Searching among crystals of three elements for a given density

This section seeks, among 13 crystals of three elements, a crystal whose density equals 7.583 g/cm³ to within 0.200 g/cm³, with each candidate calculated in turn using PET-MAD-S 1.6 as implemented in UPET. Each candidate's mean atomic mass is available beforehand and is given in the following table.

```json
[
  {"candidate": "HfSn3S8 (R-3m)", "mean atomic mass (u)": 65.9},
  {"candidate": "NbMoN2 (P-6m2)", "mean atomic mass (u)": 54.2},
  {"candidate": "Al2TeC (R3m)", "mean atomic mass (u)": 48.4},
  {"candidate": "Ta3VS10 (Pmm2)", "mean atomic mass (u)": 65.3},
  {"candidate": "Cd5HgTe6 (C2/m)", "mean atomic mass (u)": 127.4},
  {"candidate": "Ga3SbAs2 (P3m1)", "mean atomic mass (u)": 80.1},
  {"candidate": "RbAlF4 (P4/mmm)", "mean atomic mass (u)": 31.4},
  {"candidate": "SiSn2Pb (P3m1)", "mean atomic mass (u)": 118.2},
  {"candidate": "TiNbN2 (C2/m)", "mean atomic mass (u)": 42.2},
  {"candidate": "Li2HCl (R-3m)", "mean atomic mass (u)": 12.6},
  {"candidate": "Al3Sb2N (Imm2)", "mean atomic mass (u)": 56.4},
  {"candidate": "Pt4GeSn (P-6m2)", "mean atomic mass (u)": 161.9},
  {"candidate": "YGe2Pb2 (P-3m1)", "mean atomic mass (u)": 129.7}
]
```

The choice of candidates is guided by earlier results for crystals of three elements, in which the density is mostly higher where the mean atomic mass is higher.

The search begins with Al2TeC, whose density comes out as 4.179 g/cm³. Because the value is below the target, Ga3SbAs2 is tried next, since its mean atomic mass of 80.1 u is higher. It returns 5.362 g/cm³. A linear estimate from the two latest results gives a mean atomic mass of about 139.6 u for the target, and YGe2Pb2, which at 129.7 u comes nearest among the remaining crystals, gives 7.538 g/cm³. The search therefore ends with this crystal, which matches the target of 7.583 g/cm³ after three runs.